At what biaxial strain in the (0001) plane does the density of Ta3Nb2C5 (R-3m) reach 11.677 g/cm³ within 0.020 g/cm³? Runs with PBE in SIESTA settle this. Calculations are available only at -1, -0.5, 0, +0.5 and +1 %, so the answer must be chosen from these settings.

The first run, at 0 %, gives 11.637 g/cm³. It is known that stretching a crystal usually lowers its density. The present value is too low, so the search moves to −1 % and obtains 11.790 g/cm³. The target lies between the results at −1 % and 0 %, so the next run is at −0.5 %, between them. It gives 11.713 g/cm³. The target of 11.677 g/cm³ falls between the results for the neighbouring settings −0.5 % and 0 %, yet both miss it by more than the tolerance. The nearest result is 11.713 g/cm³ for −0.5 %. Linear interpolation places the target at about −0.26 %.

The table below lists all runs described above, in the order in which they were performed.

```
strain (%)  density (g/cm³)
0                    11.637
−1                   11.790
−0.5                 11.713
```